Which of the crystals of space group P-6m2 has the wanted Fermi velocity

Here the question is which of 13 crystals of space group P-6m2 gives a Fermi velocity of 4.4 ×10⁵ m/s. A deviation of 0.1 ×10⁵ m/s is allowed. The Fermi velocity is calculated candidate by candidate, using r2SCAN in VASP. The crystal structures were relaxed beforehand with PBE.

The table lists the mean atomic mass of each candidate. These values are already known.

| candidate | mean atomic mass (u) |
|---|---|
| TaWN2 | 98.20 |
| Co3Pd | 70.80 |
| TiNbN2 | 42.20 |
| ZrCrN2 | 42.81 |
| Nb2AsP | 72.93 |
| ZrNbN2 | 53.04 |
| BaPbP | 125.17 |
| GaIr2As | 132.27 |
| GaIr2Pb | 165.34 |
| TaNbN2 | 75.47 |
| W2CO | 98.92 |
| BaPtSb | 151.39 |
| HfNbN2 | 74.85 |

Among crystals of space group P-6m2, a higher mean atomic mass mostly goes with a higher Fermi velocity. Earlier results show this. We use it to pick the next candidate.

First comes Co3Pd. Its result is 3.6 ×10⁵ m/s. That is too low. So the next crystal should have a higher mean atomic mass. The choice is TaWN2, with a mean atomic mass of 98.20 u. It gives 5.6 ×10⁵ m/s. A linear estimate points to a mean atomic mass of roughly 81.76 u. Of the remaining crystals, TaNbN2 is closest, with 75.47 u. The calculation gives 4.3 ×10⁵ m/s. That is close enough to 4.4 ×10⁵ m/s. So this crystal is the answer. It took three runs.